### Finding the thickness of a hydrogen-capped film with (110) faces that gives SiGe (zinc blende) a chosen ionisation energy

For SiGe (zinc blende), we look for the thickness of a hydrogen-capped film with (110) faces at which the ionisation energy equals 4.53 eV within 0.01 eV. Each run uses r2SCAN in the unnamed code. We can run the calculation only at 5.9, 9.9, 13.9 and 17.8 Å.

We start the search at 9.9 Å, which gives 4.63 eV. The value exceeds the target, and one point alone gives no direction. We therefore run at 5.9 Å and find 4.84 eV. Since the last change leads the wrong way, the next run goes to 13.9 Å on the other side. It yields 4.56 eV. We continue in the same direction, since the last step does not go far enough, and run at 17.8 Å. This gives 4.53 eV. The result is close enough to the target of 4.53 eV, so no further run is needed.